At which pressure does the volume per atom of Al4GeC2 (R3m) come to 13.838 Å³, within 0.060 Å³? Calculations with PBE in the unnamed plane-wave code are used to answer this. Calculations are available only at the following settings: 0, 3, 6 and 9 GPa.

A first calculation at 0 GPa gives 14.691 Å³. The next run uses 6 GPa and gives 13.821 Å³. This choice follows from the value so far being too high, since pressure lowers the volume per atom. The result agrees with the target of 13.838 Å³ within the tolerance, so the search stops here. Between the runs, interpolation puts exactly 13.838 Å³ at about 5.88 GPa.